Which of 11 crystals that contain hafnium has an elastic constant C44 of 69 GPa, within 7 GPa? To answer this, candidates are calculated one after another with PET-OMAD-S in UPET 0.3.1. For each candidate, the formation energy was already available from earlier calculations:

| candidate | formation energy (eV/atom) |
|---|---|
| Zr5Hf (P6/mmm) | -0.02 |
| Hf3Ti2Si3 (P6_3/mcm) | -0.87 |
| Hf2NbC2N (P3m1) | -1.19 |
| BaHfAg2Sb4 (P4mm) | -0.41 |
| HfTi4CN4 (R3m) | -1.76 |
| Hf3Si3N8 (R-3m) | -1.21 |
| Hf3Sb2S3 (P-62m) | -1.03 |
| HfCu4S4 (I-42m) | -0.63 |
| HfNb3C4 (P-43m) | -0.05 |
| HfTaAlC (P-3m1) | -0.65 |
| ZrHfBe10 (P6/mmm) | -0.24 |

The next candidate was chosen using a trend from earlier results for crystals that contain hafnium: a higher formation energy mostly goes with a lower elastic constant C44. The first calculation, for ZrHfBe10, gives 147 GPa. This is too high, so a crystal with a higher formation energy is next: Zr5Hf, whose formation energy is -0.02 eV/atom. It gives 23 GPa. A linear estimate from the last two results points to a formation energy of about -0.10 eV/atom. The closest remaining candidate is HfNb3C4, with -0.05 eV/atom, which gives 72 GPa. This crystal meets the target within the tolerance, which ended the search after three runs.